### Which of the crystals that contain chlorine had the wanted refractive index

We looked among 10 crystals that contain chlorine for one whose refractive index came to 1.80, within 0.03, calculating one candidate after another with PBEsol in VASP.

The table below shows the minimum direct gap for every candidate, taken from earlier calculations.

```
candidate      structure  minimum direct gap (eV)
CsCl         zinc blende                    4.761
CsRbAgSbCl6        F-43m                    2.262
Na2GaH4ClO4       P4/nmm                    4.124
Li2HClO             Pnma                    5.187
LiClO4          P4_2/nmc                    5.510
Cs2AgAsCl6         Fm-3m                    2.240
Tl2AgBiCl6         Fm-3m                    1.992
Cs2LiAgCl4          P4mm                    3.296
Cs2ZrCl6           Fm-3m                    3.653
CaCl2           fluorite                    4.714
```

Among crystals that contain chlorine, a larger minimum direct gap had mostly gone together with a lower refractive index in earlier results. The search made use of this.

Cs2AgAsCl6 was calculated first. Its refractive index came to 2.31. Too high, and the search moved to a larger minimum direct gap, choosing CaCl2 (4.714 eV), which gave 1.79. With that result, the search had found its crystal after two runs.